# Notes on thickness of a hydrogen-capped film with (111) faces and the target band gap of Ge (diamond)

Question: at which thickness of a hydrogen-capped film with (111) faces does the band gap of Ge (diamond) reach 0.98 eV, within 0.02 eV? Calculations with r2SCAN in GPAW are used to find out. Structures used here were first relaxed at the PBEsol level. Calculations are limited to 6.5, 9.8, 13.1 and 16.4 Å.

The first setting tried is 13.1 Å, which gives 0.66 eV. The value is below the target. To learn the direction, 16.4 Å is tried next and gives 0.59 eV. That step made things worse, so the search turns round to 6.5 Å. Result: 0.99 eV. This meets the target of 0.98 eV. Search ends.